## Finding a crystal with a set band gap among crystals that contain nitrogen

Which of 8 crystals that contain nitrogen had a band gap of 1.038 eV, within 0.200 eV? We calculated one candidate after another with optB88-vdW in SIESTA 5.4.2. The structures had been relaxed beforehand with PBE. Below is the mean atomic mass of each candidate, which was known before the search.

```
candidate   structure  mean atomic mass (u)
Sc4AlN5          R-3m                    28
Sc4InN5          C2/m                    36
HfMoCN          P-3m1                    75
Ti4AlN5          R-3m                    29
Hf2TiNbN4      Pmn2_1                    69
Si2GeSn3N8         Pm                    43
AlB5N6           P31m                    14
MgSiN2         Pna2_1                    20
```

The choice was guided by earlier results for crystals that contain nitrogen: a higher mean atomic mass mostly went with a smaller band gap. First, AlB5N6 was calculated and gave 5.386 eV. The value exceeded the target, so we moved to a higher mean atomic mass and took Hf2TiNbN4 (69 u), which gave 0.000 eV. Since the result was too low, we chose Si2GeSn3N8, with a lower mean atomic mass of 43 u. It gave 1.095 eV. This was the crystal the search had been looking for, found after three runs.